**Locating a specified formation energy among crystals that contain aluminium**

Objective: identify which of 13 crystals that contain aluminium has a formation energy of −0.187 eV/atom, within 0.040 eV/atom. The formation energy is calculated with PBE+D3(BJ) in CP2K, one candidate at a time.

Candidate mean nearest-neighbour distances from earlier calculations are tabulated below.

| candidate | structure | mean nearest-neighbour distance (Å) |
|---|---|---|
| Al3Ga2BiAs4 | R3m | 2.489 |
| Al3AsP2 | P3m1 | 2.375 |
| AlGaAsN | Pmm2 | 2.102 |
| AlGaCO | Pm | 1.923 |
| Al5As3P2 | R3m | 2.400 |
| AlIn2SbP2 | P3m1 | 2.513 |
| AlBSb2 | P-4m2 | 2.424 |
| LiAlPbAs2 | Pmmm | 2.633 |
| Al3CuAg | P3m1 | 2.495 |
| AlAsO4 | P3_221 | 1.720 |
| SrAl2B2S7 | R32 | 1.991 |
| AlInSbN | P3m1 | 2.162 |
| Al3Ga3Sb3AsP2 | P31m | 2.466 |

The choice of candidate follows a trend seen in earlier results for crystals that contain aluminium. There, a larger mean nearest-neighbour distance mostly comes with a higher formation energy.

Candidate 1: Al5As3P2. Result: −0.495 eV/atom. Since the value falls short of the target, AlIn2SbP2 is chosen next for its larger mean nearest-neighbour distance of 2.513 Å. Result: −0.170 eV/atom. This is the crystal sought, and the search ends.